### Finding the strain along [001] under uniaxial stress that gives MgO (P4_2/mnm) the wanted band gap

Goal: find the strain along [001] under uniaxial stress at which MgO (P4_2/mnm) has a band gap of 3.555 eV, give or take 0.006 eV. Method: PBE in FLEUR. All structures come from an earlier relaxation with PBEsol. Calculations were possible at -2, -1, 0, +1 and +2 %, and at no other settings.

At 0 % the result is 3.494 eV. Below target. To see which way to go, the next run is at −2 %, with 3.554 eV. This one is inside the tolerance, and the search ends with two runs.